Locating the biaxial strain in the (001) plane at which CdTe (zinc blende) reaches a target volume per atom

Calculations with PBE in GPAW 26.7.0 determine the biaxial strain in the (001) plane at which CdTe (zinc blende) has a volume per atom of 35.53 Å³, to within 0.06 Å³. Runs are available only at -2.4, -1.2, 0, +1.2 and +2.4 %.

Starting at +1.2 %, the calculation gives 36.16 Å³. The last result was too high. Given that stretching a crystal usually gives it more volume, -1.2 % is chosen next. It yields 35.54 Å³. The result lies within tolerance. Total: two runs.